Which of the crystals of space group Cmmm has the wanted volume per atom

The task is to find which of 11 crystals of space group Cmmm has a volume per atom of 10.646 Å³, within 0.300 Å³. The volume per atom is calculated for one candidate at a time, with TPSS in VASP. The mean atomic mass is already known for every candidate and is listed below:

```
candidate  mean atomic mass (u)
Mg5HgO6                      35
HfGeO4                       53
CoCu                         61
Al2NiRu                      53
NaLiTa2S6                    58
NbSi                         60
TiSiO4                       23
BiSbO4                       66
Ti2Nb2CN3                    42
Si3GeO8                      24
AgMo                        102
```

To decide which candidate to try, we rely on earlier results for crystals of space group Cmmm, in which those with a higher mean atomic mass mostly also have a larger volume per atom.

NbSi is calculated first, and its volume per atom is 15.750 Å³. Since the result is above the target, we turn to a crystal with a lower mean atomic mass, namely Si3GeO8 (24 u). It gives 8.350 Å³. Drawing a straight line through the last two results, we expect the target near a mean atomic mass of 35 u. The closest remaining candidate is Mg5HgO6 (35 u), which yields 10.686 Å³. We have therefore found the crystal in question and can stop here.